# Step by step: setting the mean nearest-neighbour distance of BaCaTi2O6 (P4/mmm) with the biaxial strain in the (110) plane

We look for the biaxial strain in the (110) plane at which BaCaTi2O6 (P4/mmm) has a mean nearest-neighbour distance of 2.078 Å. A result within 0.002 Å of this counts as a match. All runs use SevenNet-l3i5+D3(BJ) in SevenNet. The settings available to us are limited to -2.4, -1.6, -0.8 and 0 %, so the search has to stay within these values.

The first run, at −0.8 %, gives 2.098 Å.

At this point the result is too high. Here a basic fact helps us: stretching a crystal usually moves its atoms apart. Following it, we choose −1.6 % for the next run and obtain 2.088 Å.

A linear estimate from the last two runs puts the target at about −2.40 %. The nearest setting we can use is −2.4 %, which gives 2.078 Å.

This run, at −2.4 %, gives 2.078 Å and so meets the target. We are done after three runs.